**Effect of biaxial strain in the (0001) plane on the volume per atom of Al3GaAs3P (R3m)**

At what biaxial strain in the (0001) plane does the volume per atom of Al3GaAs3P (R3m) come to 21.9 Å³, within 0.1 Å³? Calculations with PET-MAD-S 1.6 in UPET 0.3.1 answer this. The computed data cover only the settings -2, -1, 0, +1 and +2 %.

At 0 % the result is 22.3 Å³. The value so far is too high. Since stretching a crystal usually gives it more volume, the next run uses -2 %, which gives 21.6 Å³. A linear estimate places the target at about -1.1 %. The run at the nearest setting, -1 %, yields 21.9 Å³. This is within the tolerance of the target, and the search ends.